Searching films with (110) faces that contain arsenic for a target ionisation energy

The question is which of 10 films with (110) faces that contain arsenic has an ionisation energy of 4.504 eV within 0.040 eV. To answer it, we calculate the ionisation energy with PBE in the unnamed code, taking the candidates one by one. Earlier calculations provide the mean nearest-neighbour distance for each of the candidates, and we collect these values in the table that follows.

```json
[
  {"candidate": "Ga5Sb3As2(110)", "crystal structure": "–", "film": "11 Å, As at the surface", "mean nearest-neighbour distance (Å)": 2.59},
  {"candidate": "BAs(110)", "crystal structure": "zinc blende", "film": "15.3 Å", "mean nearest-neighbour distance (Å)": 2.06},
  {"candidate": "B7As2P5(110)", "crystal structure": "–", "film": "11 Å, As at the surface", "mean nearest-neighbour distance (Å)": 1.95},
  {"candidate": "Ga2SbAs(110)", "crystal structure": "–", "film": "9 Å, As at the surface", "mean nearest-neighbour distance (Å)": 2.55},
  {"candidate": "Al2AsP(110)", "crystal structure": "–", "film": "8 Å, As at the surface", "mean nearest-neighbour distance (Å)": 2.37},
  {"candidate": "In3As2P(110)", "crystal structure": "–", "film": "13 Å, P at the surface", "mean nearest-neighbour distance (Å)": 2.62},
  {"candidate": "In3SbAs2(110)", "crystal structure": "–", "film": "13 Å, Sb at the surface", "mean nearest-neighbour distance (Å)": 2.68},
  {"candidate": "InAs(110)", "crystal structure": "zinc blende", "film": "19.6 Å", "mean nearest-neighbour distance (Å)": 2.67},
  {"candidate": "Mg2As2O7(110)", "crystal structure": "C2/m", "film": "5.2 Å", "mean nearest-neighbour distance (Å)": 1.76},
  {"candidate": "GaAs(110)", "crystal structure": "zinc blende", "film": "4.1 Å", "mean nearest-neighbour distance (Å)": 2.43}
]
```

Our choice is guided by earlier results for films with (110) faces that contain arsenic, in which a larger mean nearest-neighbour distance mostly went along with a lower ionisation energy.

1. The search opens with Mg2As2O7(110), whose calculated ionisation energy is 7.620 eV.
2. As the last result is too high, we pick InAs(110), whose mean nearest-neighbour distance of 2.67 Å is larger, and find 4.822 eV.
3. Since the result is too high, In3SbAs2(110) comes next. Its mean nearest-neighbour distance of 2.68 Å is larger. The calculation gives 4.515 eV.

With this result inside the tolerance, we have found the crystal we were looking for.